## Target minimum direct gap of GeSe (single layer): scan over biaxial strain in its plane

The task was to find the biaxial strain in its plane at which the minimum direct gap of GeSe (single layer) reached 1.26 eV, within 0.01 eV. This was answered with calculations using PBE in GPAW. The available settings were -2, -1, 0, +1 and +2 %, and no runs were made at other values.

The first run, at −2 %, gave 0.97 eV.

The opening run sat at one end of the range of settings, and its result was too low. That left settings on one side only, and the run at −1 % that followed gave 1.04 eV.

The last two runs, joined by a straight line, pointed to about +2.1 %. The next run was therefore made at +2 %, the nearest available setting, and gave 1.25 eV.

With this result inside the tolerance, the search was complete after three runs.